For ZnGeP2 (chalcopyrite), the biaxial strain in the plane normal to [001] giving a volume per atom of 19.42 Å³, within 0.03 Å³, was sought. The runs used LDA in the unnamed plane-wave code. Runs were available for 0, +0.75, +1.5, +2.25 and +3 %, and only for these.

The first run, at 0 %, gave 19.18 Å³. +0.75 % was run next and gave 19.33 Å³. It lay on the side indicated by physics, since stretching a crystal usually gives it more volume and the value so far had been too low.

A linear estimate from the last two runs put the target at about +1.20 %. The run was made at +1.5 %, the closest setting available, and gave 19.48 Å³. The closest result was 19.48 Å³, obtained with +1.5 %. No setting fell within the tolerance: the neighbouring settings +0.75 % and +1.5 % gave results on either side of 19.42 Å³, and a straight line between them reached it at about +1.20 %.